I went looking among 14 crystals that contain arsenic for one with an elastic constant C11 of 71.67 GPa (tolerance 6.00 GPa), running UPET with PET-OMat-S on one candidate after another. Earlier calculations give the volume per atom for each candidate, as follows:

<table>
<tr><th>candidate</th><th>structure</th><th>volume per atom (Å³)</th></tr>
<tr><td>LaZn2AlAs</td><td>P4/nmm</td><td>20.7</td></tr>
<tr><td>ScAlIn2As4</td><td>P3m1</td><td>27.9</td></tr>
<tr><td>Cu2SnAsP</td><td>P4mm</td><td>20.0</td></tr>
<tr><td>Al3Ga3BiAs5</td><td>P3m1</td><td>25.2</td></tr>
<tr><td>BaNiCuAs2</td><td>I-4m2</td><td>20.7</td></tr>
<tr><td>In5Sb3As2</td><td>I-4m2</td><td>33.7</td></tr>
<tr><td>Hf3As2S3</td><td>P-62m</td><td>20.7</td></tr>
<tr><td>Al2SbAs</td><td>R3m</td><td>26.8</td></tr>
<tr><td>AlInAs2</td><td>R3m</td><td>26.4</td></tr>
<tr><td>AlIn2AsP2</td><td>I-4m2</td><td>25.3</td></tr>
<tr><td>AlIn7Sb5As3</td><td>P3m1</td><td>33.1</td></tr>
<tr><td>Al2Ga3As2P3</td><td>R3m</td><td>22.0</td></tr>
<tr><td>Mn3Co3AsP2</td><td>P-6</td><td>11.8</td></tr>
<tr><td>Nb2BiAsS4</td><td>P-3m1</td><td>20.9</td></tr>
</table>

I chose with one rule in mind: for crystals that contain arsenic, earlier results show the volume per atom and the elastic constant C11 mostly move in opposite directions, so a larger volume per atom points to a lower elastic constant C11.

First up was Al2SbAs, at 103.65 GPa. Too high. Next I took ScAlIn2As4, whose volume per atom is larger (27.9 Å³), and got 81.62 GPa. That was too high. I tried AlIn7Sb5As3 next, with a volume per atom of 33.1 Å³, which is larger, and found 68.19 GPa. So this is the crystal I was looking for, and I stopped after three runs.